Among crystals of three elements, one crystal with the wanted longitudinal speed of sound

Calculations with MACE-MPA-0 in MACE are used to identify which of 12 crystals of three elements reaches a longitudinal speed of sound of 3.766 km/s, within 0.100 km/s. The candidates are treated one at a time.

Previous calculations have established the mean nearest-neighbour distance of all the candidates, which are summarised in the table below.

| candidate | structure | mean nearest-neighbour distance (Å) |
|---|---|---|
| ZrSiO | P4/nmm | 2.2878 |
| TaCrN | P4/nmm | 2.0666 |
| Ta2Al3C4 | P6_3/mmc | 2.0433 |
| ZrMoN2 | P4/mmm | 2.2420 |
| ZrNbO4 | P2_1 | 2.0888 |
| AlGa5N6 | P31m | 1.9383 |
| ThLaZn4 | Pmmm | 2.8477 |
| Ga2PN | Pmn2_1 | 2.0940 |
| Mn3Al2Re | Amm2 | 2.4533 |
| Ir2RuSi6 | P-3m1 | 2.4587 |
| Nb7NiSi8 | Pm | 2.4610 |
| In3Pd8Sn | P-6m2 | 2.7130 |

In crystals of three elements, as earlier calculations show, a larger mean nearest-neighbour distance mostly coincides with a lower longitudinal speed of sound. The search takes this tendency as its guide.

The first calculation, for ZrMoN2, yields 7.154 km/s. Since the value is too high, the next candidate should have a larger mean nearest-neighbour distance. ThLaZn4, with 2.8477 Å, gives 3.381 km/s. The target should lie near a mean nearest-neighbour distance of 2.7859 Å, by a straight line through the last two results. In3Pd8Sn has 2.7130 Å, the nearest value left. The calculation gives 3.803 km/s. The result identifies this crystal as the one sought, which concludes the search.